Search over 15 crystals that contain aluminium. Target band gap: 2.90 eV within 0.10 eV. Each candidate is a separate r2SCAN+D3(BJ) calculation in GPAW 26.7.0.

For each candidate, the volume per atom is already known from earlier calculations. The values are:

```
candidate  structure  volume per atom (Å³)
NbAlAs2I2       P2/m                26.594
AlGaIn2N4         Pm                13.110
ScAlSe3         P3m1                24.359
AlInAsP         Pmm2                23.840
Al2GaAs2P      I-4m2                21.822
Al2AsP          P3m1                21.462
AlBN2          P-4m2                 8.016
BaAl2C2        P-3m1                15.234
AlB3N4         P-6m2                10.648
CaAl2C2        P-3m1                12.842
Al3As2P         Imm2                21.840
Ga3AlN4         P3m1                11.295
Al2GaP3        I-4m2                20.331
AlGa2Sb3       I-4m2                28.501
Al2GaInN4      P-42m                11.802
```

The search relies on earlier results for crystals that contain aluminium. In these, the band gap is mostly smaller where the volume per atom is larger.

Candidate 1 is ScAlSe3. The calculated band gap is 1.78 eV.

The value is too low, so the search moves to a smaller volume per atom. BaAl2C2 has 15.234 Å³, and its result is 0.00 eV.

BaAl2C2 went the wrong way. So the volume per atom alone does not decide the result. The search continues. We are below the target, so we move to AlBN2, with a smaller volume per atom of 8.016 Å³. Its result is 3.66 eV.

Linear estimate from the last two results: volume per atom of about 9.515 Å³. Nearest remaining candidate: AlB3N4, 10.648 Å³. Result: 2.95 eV.

This is the crystal the search was for. The search ends.